Screening of crystals that contain magnesium for minimum direct gap

Which of 15 crystals that contain magnesium has a minimum direct gap of 5.0 eV, to within 0.1 eV? To answer this, the minimum direct gap is calculated for individual candidates in turn, using LDA in GPAW. Prior to these calculations, all structures were relaxed with rev-vdW-DF2.

Each candidate is listed below together with its known mean atomic mass.

| candidate | structure | mean atomic mass (u) |
|---|---|---|
| MgHf2GeO6 | R3 | 55 |
| MgPb5Se2S4 | Amm2 | 112 |
| Mg2CdSn5O8 | Pm | 55 |
| MgCdO2 | P4/nmm | 42 |
| MgSn5O6 | P4mm | 59 |
| MgCdS2 | P-6m2 | 50 |
| MgZnSnO3 | P4mm | 43 |
| MgCl2 | CdI2 type | 32 |
| Mg2CdSn5Se8 | Pm | 87 |
| MgSn2O3 | P4/nmm | 52 |
| MgGeO2 | Cm | 32 |
| MgPbSe2 | P3m1 | 97 |
| MgGeSn2O4 | Cm | 50 |
| MgGe2Sn3O6 | P4mm | 52 |
| MgSn2S3 | P4/nmm | 60 |

Within crystals that contain magnesium, earlier results show a smaller minimum direct gap for most of those with a higher mean atomic mass. This serves as a guide in choosing among the candidates.

For MgGe2Sn3O6, the first candidate, the calculated minimum direct gap is 1.9 eV. Since the result falls short of the target, the next candidate should have a lower mean atomic mass. This is MgCl2 (32 u), which gives 5.1 eV. This is the crystal that was sought, and the search ends.